This entry tracks the search for the biaxial strain in the (001) plane that brings the effective electron mass of Li4ZrTiSi2O10 (P4mm) to 2.11 mₑ, within 0.01 mₑ, using PW91+U calculations in VASP 6.6.1. Before these calculations, all structures had been relaxed with PBEsol. The available runs cover -2.4, -1.2, 0, +1.2 and +2.4 %, and nothing in between or beyond.

The first run, at +1.2 %, gives 2.01 mₑ.

Too low so far. To see which way the value moves, we add a run at -1.2 %, which gives 1.87 mₑ.

A straight line through the last two runs reaches the target at about +2.9 %. The nearest available setting is +2.4 %, which gives 2.11 mₑ.

This is close enough to the target of 2.11 mₑ, and the search ends after three runs.